At what thickness of a film with (10-10) faces does the density of states near the Fermi level of ScHf5 (P-62m) come to 1.22 states/eV per atom, within 0.03 states/eV per atom? To answer this, we ran calculations with r2SCAN in GPAW at a sequence of settings. Before these calculations, the crystal structures had been relaxed with PBEsol. The calculations could only be carried out at 4.8, 9.5, 14.3 and 19.1 Å, so the answer has to be read from these settings.

The search opened with a run at 19.1 Å, which gave 0.65 states/eV per atom. Since the first result was too low and had come from a setting at the edge of the range, every remaining candidate lay on a single side of it. The search moved to 9.5 Å, and this run gave 0.72 states/eV per atom. Since the previous step moved the right way without reaching the target, the next run was placed further on, at 4.8 Å, giving 1.23 states/eV per atom. That is close enough to the target of 1.22 states/eV per atom, and no further runs were needed.

To close this part of the report, the table below sets out each run in the order in which it was made.

```
thickness (Å),DOS within 0.2 eV of the Fermi level (states/eV per atom)
19.1,0.65
9.5,0.72
4.8,1.23
```